The question here is at which pressure the lattice parameter b of V2GeO (Cmmm) comes within 0.0020 Å of 7.3026 Å. I answered it with PBEsol calculations in VASP. The answer has to come from runs at 0, 4, 8, 12 and 16 GPa, as I cannot run at any other setting.

The first run, at 0 GPa, gives 7.3216 Å.

So far the value is too high. Since pressure usually shortens the lattice parameters, I moved to 4 GPa, which gives 7.3140 Å.

That was the right direction, but not far enough. The next run, at 12 GPa, gives 7.2941 Å.

The linear estimate from the last two runs is about 8.6 GPa. I used 8 GPa, the nearest setting available, and it gives 7.3039 Å.

With this result the search is finished, after four runs in total.